The task is to pick out, from 10 crystals that contain oxygen, a crystal whose refractive index at 589 nm with excitons is 1.75 within 0.02. Each candidate is calculated in turn with HSE06+BSE, using VASP. I should mention that the geometries were relaxed with HSE06 before these calculations were done. The mean atomic mass of each candidate is already known and is listed below.

```
candidate,structure,mean atomic mass (u)
LaYGa2O6,R32,46.3
BaHf2PbO6,Imm2,79.8
SrHfO3,I4/mcm,62.8
SnSiO4,I-4,35.1
SiO2,I4_1/amd,20.0
CaGe2O5,C2/c,33.2
Ba3Zr2HfO9,P-3m1,61.1
SiO2,C2/m,20.0
ZnSiO3,Amm2,28.3
LaLuAl2O6,P4/mmm,46.4
```

For crystals that contain oxygen, earlier results suggest that the mean atomic mass and the refractive index at 589 nm with excitons mostly rise together: a higher mean atomic mass tends to mean a higher refractive index at 589 nm with excitons. I chose the candidates with this in mind. First came SrHfO3. Its refractive index at 589 nm with excitons came out at 2.13. Too high, so the search moved to a lower mean atomic mass. The next candidate, CaGe2O5 with 33.2 u, gave 1.90. That is too high, so the next candidate has a lower mean atomic mass: SiO2 (C2/m), with 20.0 u. It gave 1.75. Since that is close enough to 1.75, this crystal is the one the search was meant to find, and the search ends after three runs.